The aim is to find, among 16 crystals that contain selenium, one whose density is 6.77 g/cm³ within 0.10 g/cm³. Candidates are done one at a time, with PBE in GPAW. Known beforehand is the mean atomic mass of every candidate:

| candidate | structure | mean atomic mass (u) |
|---|---|---|
| CdHg2Se3 | P3m1 | 125.1 |
| ZnCd2Te2Se | I-4m2 | 104.1 |
| Mg3Te2Se | P-6m2 | 67.8 |
| ZnCu2GeSe4 | I-42m | 72.6 |
| Sr3SnSe | P3m1 | 92.1 |
| Li4GaTl3Se8 | R3m | 83.9 |
| Li2Al2TeSe3 | C2 | 54.0 |
| Mg2ZnCdSe4 | P4mm | 67.8 |
| Sn2Bi2Se5 | Cm | 116.7 |
| Zn3Te2Se | Cmc2_1 | 88.4 |
| Cr2Se3 | R-3 | 68.2 |
| La2Se2S | P-6m2 | 93.6 |
| HfSe2 | fluorite | 112.1 |
| ZrHfSe4 | P-4m2 | 97.6 |
| AlSnAsSe | P4/mmm | 74.9 |
| Ba2NbAlSe6 | P4/mmm | 86.8 |

The candidates are crystals that contain selenium. In earlier results for such crystals, a higher mean atomic mass mostly went with a higher density. This rule guides the search. The search starts with Mg2ZnCdSe4. The result is 5.29 g/cm³. Since this falls short of the target, the search moves to a higher mean atomic mass. La2Se2S has 93.6 u and gives 4.42 g/cm³. The rule of thumb fails for La2Se2S, since the result moved away from the target. More than the mean atomic mass plays a role. The search goes on. Since the value falls short of the target, I took CdHg2Se3, whose mean atomic mass is higher at 125.1 u. The result was 6.83 g/cm³. This crystal is the one sought. No further candidates need checking.